Our question is simple to state: what share of Si replaced by Sn brings the lattice parameter a of Si5Ge4C (Imm2) to 3.858 Å, to within 0.020 Å? Calculations with PBEsol in the unnamed code will tell us. Runs are available at 0, 40, 60, 80 and 100 % and at no other settings.

To begin, we try 100 %. The result is 4.152 Å. The value from the first run, made at the end of the range, is too high. The remaining settings all lie on one side, so 80 % comes next. It yields 3.999 Å. A linear estimate from the last two runs points to about 62 %. The nearest setting available is 60 %, and there the result is 3.992 Å. The last step went the right way but not far enough, so we go further, to 40 %. This gives 3.845 Å. That is within the tolerance, and no further runs are needed. If we interpolate between our runs, the setting that gives exactly 3.858 Å is about 41.8 %.